Of 8 cadmium-doped crystals, we looked for one with a change in volume per atom of 2.91 % to within 0.08 %, calculating the change in volume per atom with PBEsol in VASP for one candidate at a time. The table below lists the distance to the site's neighbours of each candidate from earlier calculations.

\begin{tabular}{lrrr}
\hline
candidate & crystal structure & defect & mean distance to neighbours (Å) \\
\hline
NaH & rock salt & Cd-doped, cell of 32 atoms & 2.297 \\
In4CuAg & I422 & Cd-doped, cell of 24 atoms & 2.900 \\
Sc3AlN4 & R-3m & Cd-doped, cell of 32 atoms & 2.277 \\
SiC & P6\_3mc & Cd-doped, cell of 32 atoms & 2.159 \\
Li2AlGaO4 & C2/m & Cd-doped, cell of 32 atoms & 2.172 \\
ZnAl2 & P-3m1 & Cd-doped, cell of 24 atoms & 2.882 \\
Sc2TaNbO8 & P2 & Cd-doped, cell of 24 atoms & 2.234 \\
AlInSbAs & Pmm2 & Cd-doped, cell of 32 atoms & 2.696 \\
\hline
\end{tabular}

Earlier results for cadmium-doped crystals showed that those with a larger distance to the site's neighbours mostly had a smaller change in volume per atom, and this guided the choice.

First, Cd-doped NaH was calculated and gave −0.36 %. Too low: the next choice was Cd-doped SiC, whose distance to the site's neighbours was smaller at 2.159 Å. The result was 2.89 %. This was the crystal the search had been looking for, found after two runs.